At which biaxial strain in the (0001) plane does the band gap of La5YO9 (R3) reach 3.830 eV, to within 0.020 eV? Calculations with PBE in Quantum ESPRESSO are used to find out. A run may be requested at 0, +1.2, +2.4 and +3.6 %, but not at any other setting.

The first run, at 0 %, gives 3.944 eV.

With the first setting already at the limit of the range and its result too high, every remaining candidate lies on one side. Next in line is +2.4 %, with a result of 3.709 eV.

From the last two runs, a linear estimate places the target near +1.2 %. The run at +1.2 %, the nearest available, yields 3.827 eV.

The value lies inside the tolerance, so the search finishes with three runs.